### Nb (bcc): the pressure required for a prescribed density

We sought the pressure at which the density of Nb (bcc) reaches 8.93 g/cm³, within 0.03 g/cm³, using r2SCAN calculations in GPAW. Runs can be carried out only at 0, 4, 8 and 12 GPa, with no intermediate settings.

A first calculation at 12 GPa gives a value of 9.12 g/cm³. It is known that pressure raises the density. As the value reached so far is too high, the search moves to the side this points to, where 4 GPa gives 8.77 g/cm³.

From a straight line through the last two points, the target should lie at roughly 7.7 GPa. The run at 8 GPa, the nearest setting available, yields 8.95 g/cm³. Since this is within the tolerance, the search is complete after three runs.